The question is which of 13 crystals that contain silicon has a minimum direct gap of 4.942 eV, within 0.200 eV. The minimum direct gap is calculated for one candidate at a time, with GLLB-SC in GPAW. The crystal structures had been relaxed beforehand with a different method, PBE.

The mean atomic mass of all candidates is already available. It is listed below.

```
candidate,mean atomic mass (u)
SiGe (Cm),50.4
SnSiO4 (R-3m),35.1
HfSi5C6 (P3m1),32.6
SiGe3O8 (C2/m),31.2
SiO2 (P6_222),20.0
SiGeO4 (P-42_1m),27.5
Zn2SiO4 (I-42d),31.8
Si3Ge13 (Cm),64.3
Si5Sn (P3m1),43.2
MgSiAs2 (Pna2_1),50.6
SiGe (R-3m),50.4
TiSi3O8 (C2/m),21.7
Si3Ge2 (Cm),45.9
```

For crystals that contain silicon, earlier results link mean atomic mass and minimum direct gap. When the mean atomic mass is higher, the minimum direct gap is mostly smaller. This guides the search.

SiO2 is the first candidate. It gives a minimum direct gap of 9.750 eV.

Since the result is too high, the next candidate has a higher mean atomic mass. It is Si3Ge2, whose mean atomic mass is 45.9 u. The calculation gives 1.232 eV.

By a straight line through the last two results, the target lies near a mean atomic mass of 34.6 u. We take SnSiO4, whose mean atomic mass of 35.1 u is closest among those left. It gives 4.461 eV.

A linear estimate suggests a mean atomic mass of about 33.5 u. No remaining candidate is closer to this than HfSi5C6, at 32.6 u. The calculation gives 2.257 eV.

The value for HfSi5C6 went away from the target. This contradicts the rule of thumb. The mean atomic mass is only part of the picture. The search goes on from here. Since the result is too low, the next candidate has a lower mean atomic mass. It is SiGeO4, whose mean atomic mass is 27.5 u. The calculation gives 5.011 eV.

SiGeO4 gives 5.011 eV, which is close enough to 4.942 eV. The search took five runs.